**Protocol: selecting one of the crystals of space group Pmmm by its Fermi velocity**

I want to find, among 11 crystals of space group Pmmm, one with a Fermi velocity of 2.327 ×10⁵ m/s, within 0.080 ×10⁵ m/s. I compute the candidates one after another with PBE in GPAW 26.7.0.

Earlier calculations give the following volume per atom for the candidates.

```
candidate,volume per atom (Å³)
NiIrW2,14.344
Ni3Pt,12.232
AlInBi2,28.432
Co2NiPt,12.313
TiAlCoCu,13.168
Ti2ZnSi,14.933
NbCoNiIr,13.258
Fe2PdPt,13.985
MnNi3,11.471
TiAlCoMo,14.071
MnCoNiPd,12.700
```

In earlier results for crystals of space group Pmmm, the ones with a larger volume per atom have mostly shown a higher Fermi velocity. This guides which candidate I try next.

The first candidate is Ti2ZnSi, which gives 2.862 ×10⁵ m/s.

Too high. The next candidate has a smaller volume per atom: Fe2PdPt (13.985 Å³). The result is 4.285 ×10⁵ m/s.

The result for Fe2PdPt went against the expected direction, so the volume per atom is not all that matters. I carry on with the search. Since the result exceeds the target, I choose MnNi3, with a smaller volume per atom of 11.471 Å³. It yields 2.083 ×10⁵ m/s.

Drawing a straight line through the last two results gives a volume per atom of about 11.750 Å³ for the target. Of those left, Ni3Pt is closest, at 12.232 Å³. The result is 2.279 ×10⁵ m/s.

This is the crystal sought. The search is complete.